Question: at which biaxial strain in its plane does the electron affinity of WMoS4 (single layer) reach 4.15 eV, within 0.03 eV? Calculations with rev-vdW-DF2 in CP2K answer it. The calculations can be done at -1.5, 0, +1.5 and +3 % and at no other setting.

First run: +3 %, giving 4.70 eV.

A value that is too high at an end setting leaves one direction open. The search takes that direction. 0 % gives 4.25 eV.

The value moved toward the target but did not reach it. A run further on, at -1.5 %, gives 4.17 eV.

That meets the tolerance, and the search stops after three runs.

The runs described so far are listed below in order.

```
strain (%)	electron affinity (eV)
3	4.70
0	4.25
-1.5	4.17
```